### Screening crystals that contain arsenic for a chosen mean nearest-neighbour distance

Among 14 crystals that contain arsenic, one with a mean nearest-neighbour distance of 2.8839 Å, within 0.0300 Å, is sought. Candidates are calculated one at a time with PBE in VASP.

The mean atomic mass of each candidate is already known:

| candidate | mean atomic mass (u) |
|---|---|
| GaPt6As (P4/mmm) | 164 |
| Mn2BiAsO6 (R3) | 49 |
| LuYBiAs (R3m) | 137 |
| Cu3AsS4 (Pmn2_1) | 49 |
| Ga4Sb3As (I-42m) | 90 |
| K4ZnAsP (R3m) | 47 |
| Ga3AsP2 (P3m1) | 58 |
| Be2SiGeAs4 (I-4) | 52 |
| Al4AsP3 (Amm2) | 34 |
| EuFe2As2 (I4/mmm) | 83 |
| AlInAsP (Cm) | 62 |
| Zr5Bi3As (P6_3/mcm) | 129 |
| ScNi6AsP3 (P-6m2) | 51 |
| GaBSbAs (R3m) | 69 |

In earlier results for crystals that contain arsenic, mean atomic mass and mean nearest-neighbour distance mostly rise together, a higher mean atomic mass coming with a larger mean nearest-neighbour distance. The next candidate is chosen accordingly.

1. Calculated first, ScNi6AsP3 gives 2.3249 Å.
2. The value is too low, so Zr5Bi3As is tried next for its higher mean atomic mass of 129 u. It gives 2.9077 Å.

That meets the target of 2.8839 Å, and the search stops after two runs.